Among 8 crystals of space group P3_221, the one with a minimum direct gap of 2.0 eV, within 0.2 eV, was sought by calculating one candidate after another with GLLB-SC in GPAW. The calculations start from structures that had already been relaxed with r2SCAN. Each candidate's mean atomic mass, available before the search, appears in the table below.

```json
[
  {"candidate": "HgSe", "mean atomic mass (u)": 139.78},
  {"candidate": "HgS", "mean atomic mass (u)": 116.33},
  {"candidate": "TiO2", "mean atomic mass (u)": 26.62},
  {"candidate": "SiO2", "mean atomic mass (u)": 20.03},
  {"candidate": "Se", "mean atomic mass (u)": 78.97},
  {"candidate": "HgTe", "mean atomic mass (u)": 164.09},
  {"candidate": "Te", "mean atomic mass (u)": 127.60},
  {"candidate": "S", "mean atomic mass (u)": 32.06}
]
```

Since earlier results for crystals of space group P3_221 mostly pair a higher mean atomic mass with a smaller minimum direct gap, candidates were chosen with this in mind.

The first candidate is SiO2, whose minimum direct gap comes out as 10.2 eV. Since the result lies above the target, the next candidate has a higher mean atomic mass. It is HgTe, at 164.09 u, and it gives 1.3 eV. A straight line through the last two results puts the target at a mean atomic mass of about 152.76 u. Of the candidates left, HgSe comes nearest, at 139.78 u, and it gives 1.9 eV. That matches 2.0 eV within the tolerance, so this crystal is the one being looked for.